### Finding the right biaxial strain in the (001) plane for the volume per atom of BaSn2PbO6 (Amm2)

The volume per atom of BaSn2PbO6 (Amm2) should come to 14.631 Å³, within 0.020 Å³. The question is which biaxial strain in the (001) plane achieves this, and PET-OMat-S calculations in UPET 0.3.1 settle it. Runs were possible at a fixed set of values, namely -1, -0.5, 0, +0.5 and +1 %.

A first run at +1 % returns 14.730 Å³.

A known effect guides the next step: stretching a crystal usually gives it more volume. The value so far is too high. So the search moves to +0.5 %. That run gives 14.639 Å³. It lies within the tolerance of the target. No further run is needed.